We look for the share of Se replaced by S at which Cu2HgSnSe4 (I-42m) has a lattice parameter c of 11.3577 Å, within 0.0300 Å. All runs use SOGGA in VASP 6.6.1. At present, runs can be done only at 0, 25, 50, 75 and 100 %.

The first result, at 50 %, is 11.1231 Å. This falls short of the target. To learn the direction, we run at 100 % and get 10.8281 Å.

A straight line through the last two results meets the target at about 10 %, so we run at the nearest available setting, 0 %, and get 11.3640 Å. The target, 11.3577 Å, is met within tolerance. Search complete.